Search for the biaxial strain in the (0001) plane that brings the mean nearest-neighbour distance of Al2InN3 (P-3m1) to 2.136 Å, within 0.003 Å. The values are calculated with PET-OMat-S in UPET 0.3.1. Only the following settings are available: -2, -1, 0, +1 and +2 %.

At 0 %, the first run gives 2.110 Å.

Because stretching a crystal usually moves its atoms apart and the current value is too low, the next setting to try is +2 %. This yields 2.137 Å. This lies within the tolerance. The search ends.